### Finding the share of C replaced by Ge that gives SiC (zinc blende) a prescribed volume per atom

At what share of C replaced by Ge does the volume per atom of SiC (zinc blende) come to 14.86 Å³? A result within 0.60 Å³ is accepted, and each run is made with PBEsol in GPAW. Only a limited set of settings is available for the calculations, namely 0, 25, 50, 75 and 100 %.

At 0 %, the calculation yields 10.39 Å³.

The first run is made at an extreme setting and yields a value that is too low. The remaining settings all lie on one side of it, so 25 % is chosen next. The result is 12.68 Å³.

A straight-line estimate from the last two runs gives approximately 49 %. The nearest possible setting, 50 %, is taken, and a value of 15.03 Å³ results.

Since this lies within the tolerance, no further run is needed.